Task: among 8 films with (11-20) faces, find one with an electron affinity of 3.032 eV, within 0.100 eV. Each candidate is calculated separately with PBE+D3(BJ) in SIESTA 5.4.2. The crystal structures were relaxed beforehand with PBE, a different method from the one used for these values.

Before starting, look at the band gap of the candidates, which earlier calculations provide:

| candidate | crystal structure | film | band gap (eV) |
|---|---|---|---|
| In4SbAs3(11-20) | P3m1 | 6.7 Å | 0.9 |
| MgZnO2(11-20) | R-3m | 7.6 Å | 0.7 |
| SrMg2N2(11-20) | P-3m1 | 3.6 Å | 0.7 |
| Mg3ZnO4(11-20) | R-3m | 7.6 Å | 1.3 |
| In5As3P2(11-20) | R3m | 6.5 Å | 0.7 |
| AlGa2As2P(11-20) | P3m1 | 6.0 Å | 0.4 |
| Al3GaAs3P(11-20) | R3m | 6.0 Å | 0.4 |
| LaAgO2(11-20) | P6_3/mmc | 3.8 Å | 2.9 |

For films with (11-20) faces, the band gap and the electron affinity mostly move in opposite directions in earlier results, with a larger band gap going with a smaller electron affinity. The choice below follows this. Starting with In5As3P2(11-20), the result is 4.279 eV. Since the result is too high, we pick a crystal with a larger band gap, namely Mg3ZnO4(11-20) (1.3 eV), and get 2.990 eV. Here the search ends, since this is the crystal we wanted.